# Finding a crystal with a given band gap among crystals that contain nitrogen

Using PBE+D3(BJ) in Quantum ESPRESSO, we calculate the band gap of 17 crystals that contain nitrogen one at a time until we find one that reaches 2.18 eV within 0.20 eV. The starting point for these calculations was a set of structures already relaxed with PBEsol. For each candidate the mean atomic mass is already known, as the following table shows.

\begin{tabular}{lr}
\hline
candidate & mean atomic mass (u) \\
\hline
Ga4Sb3N (P-4m2) & 82.3 \\
GaN (zinc blende) & 41.9 \\
Ga2InAsN2 (P3m1) & 59.5 \\
MgGaInSnN4 (Pm) & 47.9 \\
Si2N2O (Cmc2\_1) & 20.0 \\
B2PN (Pmc2\_1) & 16.7 \\
Mg3ZnSi4N8 (P1) & 22.7 \\
SrC2S2N2 (C2/c) & 29.1 \\
In5P3N2 (Imm2) & 69.5 \\
AlN (wurtzite) & 20.5 \\
AlN (rock salt) & 20.5 \\
Cu2IN (C2) & 67.0 \\
GaIn3As2N2 (P3m1) & 74.0 \\
Ge3N4 (P6\_3/m) & 39.1 \\
Cs2Rb2NCl (Pm) & 81.0 \\
Si3N4 (I-43d) & 20.0 \\
Al2GaAs2N (P3m1) & 47.9 \\
\hline
\end{tabular}

Within crystals that contain nitrogen, earlier results show that a smaller band gap is mostly found together with a higher mean atomic mass, and we let this guide the choice.

1. The first candidate is In5P3N2, and the calculation gives a band gap of 0.00 eV.
2. Since the value is too low, the search turns to a lower mean atomic mass, choosing Ge3N4 (39.1 u). It gives 2.17 eV.

With this result inside the tolerance, we have found the crystal we were looking for.